Searching among crystals of space group P-6c2 that contain oxygen for a crystal with a prescribed lattice parameter c

Which of 16 crystals of space group P-6c2 that contain oxygen has a lattice parameter c of 10.282 Å, to within 0.030 Å? To answer this, the lattice parameter c is calculated candidate by candidate with PBE+U, using VASP.

The candidates are listed below together with their mean atomic mass, which is known beforehand.

| candidate | mean atomic mass (u) |
|---|---|
| CsFeAs3O9 | 40 |
| CsVSi3O9 | 29 |
| RbCoP3O9 | 27 |
| RbTaMn3O9 | 41 |
| RbCaV3O9 | 30 |
| CsVGe3O9 | 39 |
| BaCr4O9 | 35 |
| VTlGe3O9 | 44 |
| KNiN3O9 | 20 |
| KVGe3O9 | 32 |
| SrVSi3O9 | 26 |
| CsMnP3O9 | 30 |
| KNiAs3O9 | 33 |
| CsNiP3O9 | 31 |
| SrMnSi3O9 | 26 |
| RbVGe3O9 | 36 |

The choice of candidate follows a trend seen in earlier results for crystals of space group P-6c2 that contain oxygen: where the mean atomic mass is higher, the lattice parameter c is mostly larger as well.

We begin with SrVSi3O9, and the calculation gives 9.827 Å.

The result is below the target, so we continue with KNiAs3O9, a candidate with a higher mean atomic mass (33 u), and obtain 10.296 Å.

The crystal therefore matches the target within the tolerance and is the one the search was looking for.